Using UPET 0.3.1 with PET-MAD-S 1.6, we search for the biaxial strain in the (001) plane that brings the volume per atom of ZnPdRuPb (P4mm) to 16.650 Å³ within 0.030 Å³. Calculations are available only at -1.6, -0.8, 0, +0.8 and +1.6 %.

A first calculation at -1.6 % yields 16.065 Å³. Because stretching a crystal usually gives it more volume, a value that is too low points to 0 %. It gives 16.307 Å³. The linear estimate is about +2.27 %. Its nearest available setting, +1.6 %, returns 16.634 Å³. This meets the target of 16.650 Å³ within tolerance, ending the search after three runs.